**Dependence of the elastic constant C11 of PdTe2 (CdI2 type) on pressure**

Aim: to find the pressure at which the elastic constant C11 of PdTe2 (CdI2 type) reaches 132.4 GPa, within 0.7 GPa. Method: PBEsol calculations in VASP 6.6.1. The available settings are limited to 0, 0.5, 1 and 2 GPa, and each run uses one of these.

First setting: 0 GPa. Result: 128.8 GPa. Since the result at the extreme setting was already too low, the search continues on the one remaining side with 1 GPa, which gives 135.8 GPa. A straight line through the last two runs reaches the target at about 0.51 GPa. The nearest available setting is 0.5 GPa, which gives 132.3 GPa. That lies within the tolerance, and no further runs are needed.